Using MACE-MPA-0 in MACE 0.3.16, we look for the strain along [110] under uniaxial stress that brings the mean nearest-neighbour distance of NbCo4W (F-43m) to 2.4717 Å, within 0.0020 Å. We can run calculations at -2.25, -1.5, -0.75 and 0 % and at no other settings.

Starting at -1.5 %, the result is 2.4677 Å.

The current value is too low. It is known that stretching a crystal usually moves its atoms apart, so 0 % is the sensible next step. The run at 0 % gives 2.4882 Å.

Since the results at -1.5 % and 0 % bracket the target, we try -0.75 %, which lies between them, and get 2.4779 Å.

The search ends without a match. -1.5 % and -0.75 % are adjacent settings whose results bracket 2.4717 Å, yet both fall outside the tolerance. -1.5 % comes closest, giving 2.4677 Å. Interpolating linearly between them puts the target at roughly -1.21 %.